## Tuning the density of MnSi (P2_13) by means of the biaxial strain in the (001) plane

This workflow searches for the biaxial strain in the (001) plane that brings the density of MnSi (P2_13) to 5.934 g/cm³ (tolerance 0.010 g/cm³). Each run is a MACE-MPA-0 calculation in MACE. Calculations can be carried out only at -2.4, -1.6, -0.8 and 0 %, so any answer is restricted to these settings.

We start at 0 %, which gives 5.859 g/cm³.

At this point the result is too low. It is known that stretching a crystal usually lowers its density, so the search moves to -0.8 %, obtaining 5.930 g/cm³. That is within the tolerance of the target value, and no further runs are needed.